Among 13 crystals of space group P4/mmm, the aim is a volume per atom of 26.560 Å³ (tolerance 0.600 Å³). Candidates are calculated one by one using PBE in the unnamed plane-wave code. The mean atomic mass of each candidate is already known and listed below.

```
candidate	mean atomic mass (u)
Si3BTe2	58
HfB10	26
YF5	31
CdSb3O	99
MoSi2	51
SbTeS	94
ScZrF4	35
CuP	47
KNb3O	67
TiSeF2	41
Be2Pt	71
ZrIn2F6	48
ScGa2AsP2	54
```

For crystals of space group P4/mmm, a larger volume per atom has mostly been found together with a higher mean atomic mass, and the selection relies on this.

1. For KNb3O, the first candidate, the volume per atom comes out as 18.022 Å³.
2. Since the value lies below the target, we choose CdSb3O, a crystal with a higher mean atomic mass (99 u). It returns 26.394 Å³.

This is the crystal sought, and the search ends after two runs.